We seek, among 10 films that contain gallium, one whose electron affinity is 3.4 eV within 0.1 eV, calculating the electron affinity of one candidate at a time with optB88-vdW in SIESTA 5.4.2. The crystal structures were relaxed beforehand with PBE. The table lists the band gap of each candidate as obtained in earlier calculations.

```
candidate,crystal structure,film,band gap (eV)
Ga2SbAs(11-20),R3m,6.4 Å,0.230
GaN(10-10),wurtzite,8.4 Å,1.479
AlGaInP3(010),Imm2,8.0 Å,1.306
NaGaSe2(101),I4/mcm,4.9 Å,2.134
BaLaGaO4(100),I4mm,9.9 Å,1.962
BaGa2As2(010),P2_1/c,20.2 Å,0.668
Al2Ga3P5(11-20),R3m,3.9 Å,2.084
AlGa2As3(010),Imm2,6.1 Å,0.459
ScAlGaN3(010),Imm2,6.6 Å,1.932
AlGa2As2N(010),Imm2,7.7 Å,0.210
```

The choice is guided by earlier results for films that contain gallium, in which those with a larger band gap mostly have a smaller electron affinity.

Run 1, Ga2SbAs(11-20): 4.6 eV. Above the target, so the choice moves to a larger band gap. GaN(10-10) (1.479 eV) gives 4.3 eV. Too high, so a crystal with a larger band gap is next: Al2Ga3P5(11-20), with band gap 2.084 eV. It gives 3.7 eV. The last two results, joined by a straight line, place the target near a band gap of 2.387 eV. NaGaSe2(101), with 2.134 eV, comes nearest and gives 2.4 eV. Result: no crystal found. From the results so far and the rule that guided the search, the wanted crystal should have a band gap between 2.084 eV and 2.134 eV. No untried candidate lies in this interval. Closest result: Al2Ga3P5(11-20), with 3.7 eV.